**InP (zinc blende): share of In replaced by Al for a specified shear modulus**

The share of In replaced by Al that brings the shear modulus of InP (zinc blende) to 35.0 GPa ± 0.7 GPa is sought, using PBEsol in VASP 6.6.1. The answer must come from runs at 0, 25, 50, 75 and 100 %, since these are the only settings that can be computed.

Starting at 75 % gives 41.5 GPa. The result exceeds the target. A second run at 25 %, to find the direction, gives 35.2 GPa. This is close enough to 35.0 GPa. The search is complete.